Among 12 crystals that contain tin, the aim was to find one with a minimum direct gap of 1.644 eV, within 0.100 eV. Each candidate was calculated separately with MS2 in VASP. The crystal structures used here had been relaxed beforehand with PBE.

Before the search began, the mean atomic mass of each candidate was known. It is given below.

```json
[
  {"candidate": "Ba2TiSnO6 (P4/mmm)", "mean atomic mass (u)": 53.72},
  {"candidate": "Cs2CaSnBr6 (P4/mmm)", "mean atomic mass (u)": 90.40},
  {"candidate": "GeSnO4 (Pmn2_1)", "mean atomic mass (u)": 42.56},
  {"candidate": "ZnSnO3 (C2/m)", "mean atomic mass (u)": 46.42},
  {"candidate": "Ge2SnSe3 (Cm)", "mean atomic mass (u)": 83.48},
  {"candidate": "Si2Sn (C2/m)", "mean atomic mass (u)": 58.29},
  {"candidate": "Zr2SiSnO8 (I-4m2)", "mean atomic mass (u)": 38.10},
  {"candidate": "K2SnCl6 (P4/mnc)", "mean atomic mass (u)": 45.51},
  {"candidate": "Tl2CdSnTe4 (I-42m)", "mean atomic mass (u)": 143.78},
  {"candidate": "TiSnPb2O6 (Amm2)", "mean atomic mass (u)": 67.70},
  {"candidate": "SnC (wurtzite)", "mean atomic mass (u)": 65.36},
  {"candidate": "SnO2 (P6_222)", "mean atomic mass (u)": 50.24}
]
```

Earlier results for crystals that contain tin showed that those with a higher mean atomic mass mostly had a smaller minimum direct gap, and this was used to guide the choice of candidates. The search began with Cs2CaSnBr6. Its minimum direct gap came out as 1.418 eV. Because the result was too low, the search turned to a lower mean atomic mass. Ge2SnSe3, with a mean atomic mass of 83.48 u, gave 0.204 eV. Against the rule of thumb, Ge2SnSe3 took the result further from the target. The mean atomic mass was clearly not the only thing that counted, and the search went on. Since the result was below the target, I moved to a lower mean atomic mass and took K2SnCl6 (45.51 u). This gave 3.222 eV. From a straight line through the last two results, the target corresponded to a mean atomic mass of about 65.36 u. Among the candidates left, SnC was nearest at 65.36 u. Its result was 0.815 eV. A linear estimate based on the last two results gave a mean atomic mass of about 58.52 u. The closest remaining candidate, Si2Sn at 58.29 u, gave 1.005 eV. Since the result was below the target, I moved to a lower mean atomic mass and took ZnSnO3 (46.42 u). This gave 1.710 eV. This crystal was therefore the one sought, found after six runs.